# Choice of strain along [100] under uniaxial stress to reach a specified transverse strain for NiPd2IrGe2 (P-4m2)

The question addressed here is which strain along [100] under uniaxial stress gives NiPd2IrGe2 (P-4m2) a transverse strain of −0.815 %, to within 0.100 %. Runs are carried out with MACE-MPA-0 in MACE. The available runs are restricted to -2.4, -1.2, +1.2 and +2.4 %.

The first run, at +2.4 %, gives −1.054 %. It is known that a crystal that is stretched in one direction usually shrinks across it. With the present value too low, the search therefore moves to −1.2 %, which returns 0.526 %. Since the target falls between the values at −1.2 % and +2.4 %, a run at +1.2 %, which sits between them, comes next. This gives −0.527 %. Between the adjacent settings +1.2 % and +2.4 % the result crosses −0.815 %, but neither result is within tolerance, so no available setting qualifies. The closest is +2.4 % (−1.054 %). Interpolating linearly between them gives an estimate of about +1.9 %.